The question is which shear strain between [1-100] and [11-20] brings the mean nearest-neighbour distance of Ru5Si4Ge (R-3m) to 2.5083 Å, within 0.0002 Å. Each run uses r2SCAN in VASP 6.6.1. The search is limited to runs at 0, +1.2, +2.4 and +3.6 %.

The search starts at 0 % and gets 2.5089 Å. The first run used the extreme setting and gave a value that is too high, so only settings on one side remain. The next is +2.4 %, which gives 2.5067 Å.

A straight line through the last two runs reaches the target at about +0.7 %. The nearest available setting, +1.2 %, gives 2.5079 Å. No available setting hits 2.5083 Å. The results for the neighbours 0 % and +1.2 % bracket it without either falling within tolerance. The best is +1.2 % at 2.5079 Å. Linear interpolation estimates about +0.7 %.